We seek the biaxial strain in the (0001) plane that brings the density of Al3AsP2 (P-3m1) to 3.533 g/cm³, within 0.007 g/cm³, using GFN1-xTB calculations in tblite. The admissible settings are 0, +1, +2 and +3 %, and no others.

Starting at 0 %: 3.547 g/cm³. The value so far is too high. Since stretching a crystal usually lowers its density, the next setting is +2 %, on the side this indicates. It gives 3.479 g/cm³. The target lies between the results at 0 % and +2 %, so +1 %, between them, is next. It gives 3.514 g/cm³. No setting meets the target. The neighbouring settings 0 % and +1 % give results on either side of 3.533 g/cm³, but neither lies within the tolerance. The closer is 0 %, with 3.547 g/cm³. Linear interpolation between the two results reaches the target at about +0.4 %.